The task is to find the biaxial strain in the (0001) plane giving Al4SbAs3 (R3m) a strain normal to the plane of 1.0 %, to within 0.1 %. Runs are done with PBE+D3(BJ) in CP2K. At present, runs can be done only at -2, -1, +1 and +2 %.

The first run, at +1 %, gives -0.5 %.

It is known that a crystal that is stretched in a plane usually gets thinner across it. With the value too low, the next setting is -2 %, and it gives 1.0 %. The target, 1.0 %, is met within tolerance. Search complete.